Using UPET at the PET-OMat-S level, I search 9 crystals of space group P4/mmm for an elastic constant C33 of 206.61 GPa, with a tolerance of 10.00 GPa, calculating one candidate at a time. From earlier calculations, I have the following values of volume per atom for the candidates.

| candidate | volume per atom (Å³) |
|---|---|
| ZrTi2NbN4 | 10.729 |
| Al3RhIr2 | 13.627 |
| ZrTaCN | 11.678 |
| CoPdSi4 | 14.345 |
| Mn2ZnCd | 15.499 |
| Al9Ni2Pt | 14.347 |
| SrCuO2 | 13.562 |
| TiMoCN | 10.076 |
| MnFe6Co | 11.323 |

Among crystals of space group P4/mmm, a larger volume per atom has mostly gone with a lower elastic constant C33 in earlier results, and I rely on this to choose among the candidates. The first candidate is ZrTi2NbN4, for which I obtain 530.93 GPa. With the result above the target, I move to SrCuO2, whose volume per atom of 13.562 Å³ is larger. The calculation gives 165.85 GPa. With the result below the target, I move to ZrTaCN, whose volume per atom of 11.678 Å³ is smaller. The calculation gives 518.67 GPa. I stopped the search once no untried candidate remained with volume per atom between 11.678 Å³ and 13.562 Å³, the range implied by my results and by the search rule. In total I made three runs. The closest I came was SrCuO2's 165.85 GPa.